# Biaxial strain in the (001) plane required for a target minimum direct gap in HfO2 (rutile)

The question was at which biaxial strain in the (001) plane the minimum direct gap of HfO2 (rutile) reached 3.850 eV, within 0.010 eV. It was answered with LDA calculations in GPAW 26.7.0. Structural relaxation had been done beforehand with PBE. Runs were available for -2, -1, 0, +1 and +2 %, and only for these.

A first run was made at 0 %. It gave 3.704 eV. The first value fell short of the target, and a second run at −1 % was needed to find the direction. It gave 3.771 eV.

The straight line through the last two points crossed the target at about −2.2 %. At −2 %, the nearest setting, the result was 3.845 eV. With this the target of 3.850 eV was met within the tolerance, and the search stopped.

The table below lists each run described above, in chronological order.

```
strain (%)  minimum direct gap (eV)
0                             3.704
−1                            3.771
−2                            3.845
```